**Share of Ti replaced by Nb as a control parameter for the transverse speed of sound of TiC (rock salt)**

This protocol describes a search for the share of Ti replaced by Nb at which the transverse speed of sound of TiC (rock salt) equals 5.5 km/s within 0.1 km/s. All runs use MACE-MPA-0 in MACE 0.3.16. In this protocol, the allowed settings are fixed to 0, 25, 50, 75 and 100 %. Intermediate settings cannot be run.

At 25 %, the first calculation gives 6.0 km/s.

The value is above the target. A single run does not show the direction, so we try 50 % next and obtain 5.6 km/s.

With this, the target of 5.5 km/s is met within the tolerance, and the search stops.